I ask at which biaxial strain in the (010) plane the mean nearest-neighbour distance of SnSiO4 (Cmmm) reaches 1.848 Å, within 0.002 Å, and answer this with SevenNet-l3i5 calculations in SevenNet 0.13.0. Calculations were feasible at -1, -0.5, 0, +0.5 and +1 % and at no other setting.

I start at +1 % and obtain 1.865 Å. At this point my result was too high. It is known that stretching a crystal usually moves its atoms apart, so the next setting I chose was 0 %, and it yielded 1.849 Å. The result agrees with 1.848 Å within the tolerance, which concluded the search. In total I made two runs.